We search 11 crystals that contain copper for one with a volume per atom of 20.18 Å³ within 0.40 Å³, calculating the volume per atom with r2SCAN+D3(BJ) in VASP 6.6.1 for one candidate at a time.

The following table gives the mean atomic mass of each candidate, available before the search.

```
candidate    structure  mean atomic mass (u)
NbCuSe2O7         Cmcm                    39
CuSn5O6           P4mm                    63
CuH4Cl2O2         Pmna                    19
CuSe         rock salt                    71
CuCl2             C2/m                    45
Zn3Cu2Cl2O4     I4/mmm                    42
BeCu3Te4         P-43m                    89
CuS           wurtzite                    48
Cu4SnAs4         P-43m                    75
CuTe         NiAs type                    96
CuSe          wurtzite                    71
```

Among crystals that contain copper, a higher mean atomic mass mostly goes with a larger volume per atom in earlier results. We use this trend to choose the next candidate.

For CuSe (rock salt), the first candidate, we obtain a volume per atom of 16.26 Å³.

Since the result is too low, the next candidate has a higher mean atomic mass. For CuTe (96 u), we obtain 20.04 Å³.

This crystal therefore matches the target of 20.18 Å³, and the search stops after two runs.